Matching a wanted lattice parameter a for ZrHfPb2O6 (P4/mmm) by adjusting the pressure

The task is to find the pressure that puts the lattice parameter a of ZrHfPb2O6 (P4/mmm) at 4.14 Å, with a tolerance of 0.01 Å. We calculate with PET-OMat-S, using UPET 0.3.1. The available settings are 0, 4, 8 and 16 GPa. There are no runs at any other setting.

The first calculation, at 0 GPa, yields 4.17 Å. Current value: too high. The physics says that pressure usually shortens the lattice parameters, so the next setting is 4 GPa, and it yields 4.14 Å. 4 GPa gives 4.14 Å, which meets the target of 4.14 Å. That took two runs.